Searching crystals of space group P-42m for a target shear modulus

Which of 10 crystals of space group P-42m has a shear modulus of 14.6 GPa, within 2.0 GPa? We calculate the shear modulus for one candidate at a time, using PET-OMAD-S in UPET. The table below lists the mean nearest-neighbour distance of each candidate. These values come from earlier calculations.

| candidate | mean nearest-neighbour distance (Å) |
|---|---|
| Al4AsPN2 | 2.07 |
| In4AsPN2 | 2.31 |
| Li3PSe2S2 | 2.25 |
| Ga4AsPN2 | 2.11 |
| Al2HgTe4 | 2.67 |
| Si5Ge2C | 2.13 |
| Li2HgI4 | 2.75 |
| Ag2HgI4 | 2.80 |
| Al6GaBAs8 | 2.35 |
| B4AsPN2 | 1.75 |

The choice was guided by earlier results for crystals of space group P-42m. In that group, those with a larger mean nearest-neighbour distance mostly have a lower shear modulus.

1. The first candidate is Li2HgI4. Its shear modulus comes out as 4.5 GPa.
2. The value is too low, so the next crystal needs a smaller mean nearest-neighbour distance. We try Al2HgTe4 (2.67 Å) and get 14.7 GPa.

This is within the tolerance. So this crystal is the one, found after two runs.